### Finding the share of Te replaced by S that gives CdTe (zinc blende) a chosen lattice parameter a

Let's find the share of Te replaced by S at which the lattice parameter a of CdTe (zinc blende) hits 5.883 Å, within 0.030 Å. We use GPAW with RPBE+D3 for each run. The settings we can run are 0, 25, 50, 75 and 100 %, and those are the only ones available to us.

Starting at 50 %, we get 6.217 Å.

The result is too high, and we need a second point to know which way to move. At 100 % we get 5.879 Å.

This result is close enough to the target of 5.883 Å, which ends the search.